# Finding the strain along [001] under uniaxial stress that gives RuGe (CsCl type) a target transverse strain

For RuGe (CsCl type), the transverse strain should come to -0.530 %, within 0.060 %. Calculations with PBEsol in GPAW 26.7.0 determine the strain along [001] under uniaxial stress needed. Calculations are available only at the following settings: -2.4, -1.2, +1.2 and +2.4 %.

Starting at -1.2 %, the run gives 0.294 %. So far the result is too high. It is known that a crystal that is stretched in one direction usually shrinks across it. The search therefore continues with +1.2 % and obtains -0.291 %.

A straight line through the last two runs reaches the target at about +2.2 %. The nearest available setting is +2.4 %, which gives -0.559 %. The search is complete, since the result now meets the target of -0.530 % within the tolerance. It used three runs.

All runs from this section are collected in the following table in the order they were carried out.

| strain (%) | transverse strain (%) |
|---|---|
| -1.2 | 0.294 |
| 1.2 | -0.291 |
| 2.4 | -0.559 |